On the choice of share of Zn replaced by Cd for a given band gap of ZnTe (wurtzite)

The question addressed is which share of Zn replaced by Cd brings the band gap of ZnTe (wurtzite) to 0.74 eV, within 0.02 eV. Answers are obtained from PBEsol calculations carried out in the unnamed code. Calculations are available only at the following settings: 0, 16.7, 66.7, 83.3 and 100 %.

The initial setting is 0 %. This gives 1.27 eV.

The first run lay at the limit of the available settings, and its value is too high. Of the settings left, 66.7 % is taken next. The result is 0.84 eV.

A linear estimate from the two latest runs gives approximately 82 %. The nearest available setting is 83.3 %, where the result is 0.74 eV.

The target of 0.74 eV is thereby met within the tolerance, and the search stops here.